The question is at which share of Se replaced by S the effective hole mass of CsYHgSe3 (Cmcm) reaches 0.480 mₑ, within 0.007 mₑ. I answer it with vdW-DF-cx calculations in SIESTA. I can run the calculations only at the following settings: 0, 16.7, 50, 83.3 and 100 %.

The first run, at 50 %, gives 0.498 mₑ. The result exceeds the target. To see which way to move, I make a second run at 100 %, which gives 0.612 mₑ.

That was the wrong direction. Next I take 16.7 %, on the other side, with a result of 0.465 mₑ. I stop here with no setting inside the tolerance. The results for the adjacent settings 16.7 % and 50 % lie on either side of 0.480 mₑ. Of these, 16.7 % comes closer, at 0.465 mₑ. Interpolating linearly between them, I would expect the target at about 32 %.

I list the complete sequence of runs below, in the order in which I performed them.

| share replaced (%) | hole mass (mₑ) |
|---|---|
| 50 | 0.498 |
| 100 | 0.612 |
| 16.7 | 0.465 |